Search over pressure for a target lattice parameter a of HfTaNb2N4 (P2/m)

Goal: a lattice parameter a of 5.4305 Å (tolerance 0.0030 Å) for HfTaNb2N4 (P2/m), by adjusting the pressure. Method: PBE in VASP. I can only run calculations at the following settings: 0, 2.5, 5, 7.5 and 10 GPa.

The first run, at 0 GPa, gave 5.4439 Å. At this point the result is too high. I know that pressure usually shortens the lattice parameters, so the next setting to try is 5 GPa. It gave 5.4164 Å. The linear estimate from the two latest runs is 2.4 GPa. Taking the nearest setting, 2.5 GPa, I obtained 5.4303 Å. The result lies within the tolerance of the target, so no further runs are needed.